Calculations with GFN1-xTB in tblite 0.8.0 were used to determine at which biaxial strain in the (001) plane the volume per atom of SiGe2Sn (Cm) came to 25.746 Å³, within 0.040 Å³. Runs were possible at -1, 0, +1 and +2 % and at no intermediate or further settings.

At 0 %, the first run gave 25.233 Å³.
At this stage the result was too low. It is known that stretching a crystal usually gives it more volume, so the search moved to +1 %. There the value was 25.477 Å³.
Drawing a straight line through the last two results placed the target near +2.1 %. The closest setting available was +2 %, and it gave 25.725 Å³.
Since this fell within the tolerance, the search stopped after three runs.

Each run described above appears in the table below, ordered by when it was made.

| strain (%) | volume per atom (Å³) |
|---|---|
| 0 | 25.233 |
| 1 | 25.477 |
| 2 | 25.725 |